# Picking out one of the gallium-doped crystals by its substitution energy

The aim is to find, among 8 gallium-doped crystals, a crystal whose substitution energy is 2.2 eV to within 0.1 eV. Each candidate is calculated in turn with MACE-MPA-0 using MACE.

Earlier calculations already give the change in volume per atom for every candidate, as listed here:

```
candidate  crystal structure                      defect  change in volume (%)
SiGe2C                  P3m1  Ga-doped, cell of 36 atoms                −0.558
Rh2Sn                   Pnma  Ga-doped, cell of 24 atoms                −1.443
MgHg2Te2S               P3m1  Ga-doped, cell of 24 atoms                −0.173
Si4SnC5                 P3m1  Ga-doped, cell of 30 atoms                 1.090
Si4GeSnN8                 Pm  Ga-doped, cell of 28 atoms                 1.991
Si5Ge6Sn                  C2  Ga-doped, cell of 48 atoms                −0.794
Si2GeSnC2               Imm2  Ga-doped, cell of 30 atoms                −0.263
Ta2Al5Ag              P4/mmm  Ga-doped, cell of 32 atoms                −0.021
```

In earlier results for gallium-doped crystals, those with a larger change in volume per atom have mostly had a higher substitution energy as well, and this guides the choice here.

1. The search begins with Ga-doped SiGe2C, for which the substitution energy is 0.2 eV.
2. That is too low, so the next candidate should have a change in volume per atom that is larger: Ga-doped Si4SnC5, with 1.090 %. It gives 1.2 eV.
3. As the result lies below the target, the search continues with Ga-doped Si4GeSnN8, where the change in volume per atom is larger at 1.991 %, and obtains 3.1 eV.

Unfortunately this one ends without a hit. Every result so far, read together with the rule that steered the search, points to a change in volume per atom between 1.090 % and 1.991 %, and none of the candidates we haven't tried yet lies in that range. For the record, Ga-doped Si4GeSnN8 came closest to 2.2 eV with 3.1 eV.